The task is to find the share of In replaced by B at which the volume per atom of InP (zinc blende) reaches 13.28 Å³, within 0.60 Å³, using PBEsol calculations in VASP. The available settings were limited to 0, 25, 50, 75 and 100 %.

A first run is made at 50 % and gives 17.52 Å³. A second run at 100 % is needed, because the value is too high and one point alone does not show the direction. It gives 11.55 Å³. Linear estimation from the last two runs gives about 86 %. At 75 %, the closest setting available, the result is 14.61 Å³. The search ends without a match. Settings 75 % and 100 % are neighbours and their results bracket 13.28 Å³, yet both fall outside the tolerance. Of the two, 75 % comes closest at 14.61 Å³. Linear interpolation puts the target at about 86 %.